## Sheets that contain tellurium screened by electron affinity

Which of 14 sheets that contain tellurium has an electron affinity of 4.211 eV, within 0.040 eV? We calculate the electron affinity with PBE in GPAW, one candidate at a time. The crystal structures used here had been relaxed beforehand with PBEsol. For each candidate, the band gap is available from earlier calculations:

| candidate | band gap (eV) |
|---|---|
| GaIn5Te5Se | 1.24 |
| Bi3SbTe3Se3 | 0.50 |
| In2SbAsTe3Se3 | 0.46 |
| Hf3TeSe2S3 | 0.51 |
| BiSbTe2S | 0.81 |
| InTe | 1.67 |
| In2Sb4Te9 | 0.15 |
| GaIn5Te4Se2 | 1.58 |
| Sn4TeSe4S3 | 0.72 |
| HfTeS | 0.22 |
| Sc2Sb2Te3S3 | 0.90 |
| GeBi2Te4 | 0.99 |
| Sc2TeSeS | 1.03 |
| Sc2Te2Se | 0.15 |

Earlier results for sheets that contain tellurium show that those with a larger band gap mostly have a smaller electron affinity, and we use this to guide the choice.

First, Bi3SbTe3Se3 is calculated, with a result of 4.787 eV. Because the last result is too high, the next choice is Sc2TeSeS, a crystal with a larger band gap (1.03 eV). It gives 4.564 eV. The result lies above the target, so we pick GaIn5Te5Se, whose band gap of 1.24 eV is larger. Its result is 4.224 eV. With this result inside the tolerance, the search stops here, after three runs.